Setting the shear strain between [110] and [001] for a given mean nearest-neighbour distance of AlNi (CsCl type)

The question is at which shear strain between [110] and [001] the mean nearest-neighbour distance of AlNi (CsCl type) reaches 2.426 Å, within 0.003 Å. It is answered by PET-OMAD-S calculations in UPET 0.3.1. No settings other than 0, +1.5, +3 and +4.5 % are accessible for the runs.

A first run at 0 % gives 2.480 Å. Too high a value was returned by the first run, made at an extreme setting. This left settings on a single side, of which +3 % was taken next. It gave 2.445 Å. The last two runs are joined by a straight line, which meets the target at about +4.6 %. The nearest setting, +4.5 %, gives 2.427 Å. The target of 2.426 Å is reached within the tolerance. No further settings were tried.